The maximum zone-centre phonon frequency without LO shift of La2Ti2O7 (Cmc2_1) as a function of biaxial strain in the (010) plane: search for the target value

For La2Ti2O7 (Cmc2_1), the biaxial strain in the (010) plane giving a maximum zone-centre phonon frequency without LO shift of 787.4 cm⁻¹ within 0.6 cm⁻¹ is located with SevenNet-l3i5+D3(BJ) calculations in SevenNet 0.13.0. Runs are restricted to -1.5, -1, -0.5 and 0 %, and no other settings can be used.

The first run, at 0 %, gives 784.2 cm⁻¹. The opening run at the outermost setting gave too low a value. The search was accordingly continued on the only side left, with -1 %, for which 791.2 cm⁻¹ was obtained. Linear estimation from the last two runs gives about -0.46 %. The run is made at -0.5 %, the closest available, with the result 787.2 cm⁻¹. This result lies within the tolerance of the target value, so no further runs were made.